Crystals of space group I-42m with a prescribed formation energy

This entry seeks, among 11 crystals of space group I-42m, one with a formation energy of −2.6975 eV/atom, within 0.1000 eV/atom. The formation energy is calculated for one candidate at a time with PBEsol in VASP. Below, the mean nearest-neighbour distance of each candidate is given as found in earlier calculations.

```
candidate   mean nearest-neighbour distance (Å)
LaAl2SbO6                                  2.01
Al4SeCN2                                   2.00
BeHg3O4                                    1.88
SrEuTi2O6                                  2.07
MgZnHg2Se4                                 2.55
Mg2AlCuS4                                  2.31
CdCu2SiSe4                                 2.37
Al4Sb3P                                    2.50
LaScAl2O6                                  1.97
SrCaNb2O6                                  2.12
ScAl2InO6                                  1.93
```

Earlier results for crystals of space group I-42m show that those with a larger mean nearest-neighbour distance mostly have a higher formation energy. This guides the choice among the candidates.

Starting with CdCu2SiSe4 gives −0.3654 eV/atom. Since the result exceeds the target, ScAl2InO6 follows, its mean nearest-neighbour distance being smaller at 1.93 Å. The result is −2.7126 eV/atom. With this result, the crystal sought has been found, and the search stops after two runs.